The biaxial strain in the (001) plane at which the mean nearest-neighbour distance of Al2GaIn2P5 (Cm) reaches 2.4072 Å within 0.0010 Å is sought. It is determined by MACE-MPA-0 calculations with MACE. Runs are restricted to -3, -2, -1 and 0 %, and no other settings can be used.

The first run, at 0 %, gives 2.4241 Å. It is known that stretching a crystal usually moves its atoms apart. With the current value too high, -1 % was therefore chosen next, and 2.4163 Å was obtained. A straight line through the last two runs reaches the target at about -2.2 %. The nearest available setting is -2 %, which gives 2.4077 Å. Since the target is reached within the tolerance, the search is complete.